## Finding the pressure that gives AlB5N6 (Amm2) its desired density

At which pressure does the density of AlB5N6 (Amm2) reach 2.459 g/cm³, within 0.010 g/cm³? Calculations with rev-vdW-DF2 in VASP 6.6.1 are used to answer this question. Within this study, a crystal can be computed at 0, 1, 2 and 4 GPa only.

Starting at 0 GPa gives a value of 2.390 g/cm³. It is well established that pressure raises the density. As the current result was too low, the setting 2 GPa was the sensible next choice, and it returned 2.509 g/cm³.

A straight line through the last two runs reaches the target at about 1.2 GPa. The nearest available setting is 1 GPa, which gives 2.454 g/cm³. With this result inside the tolerance, the search is complete after three runs.

The following table summarises each of these runs in turn, from the first to the last.

| pressure (GPa) | density (g/cm³) |
|---|---|
| 0 | 2.390 |
| 2 | 2.509 |
| 1 | 2.454 |